Dependence of the density of Si3Ge (P-4m2) on biaxial strain in the (100) plane

The biaxial strain in the (100) plane is sought at which Si3Ge (P-4m2) has a density of 3.286 g/cm³, with a tolerance of 0.010 g/cm³. Calculations with r2SCAN in VASP 6.6.1 decide the question. Only the settings -3, -1.5, 0, +1.5 and +3 % can be computed.

At 0 % the calculation yields 3.140 g/cm³.

Present result: too low. Relevant relation: stretching a crystal usually lowers its density. Next setting: −1.5 %. Result at −1.5 %: 3.212 g/cm³.

From the last two runs a linear estimate gives about −3.0 %, so the next run is at −3 %, the nearest setting to it. It returns 3.284 g/cm³.

The result lies within the tolerance, so the search ends here.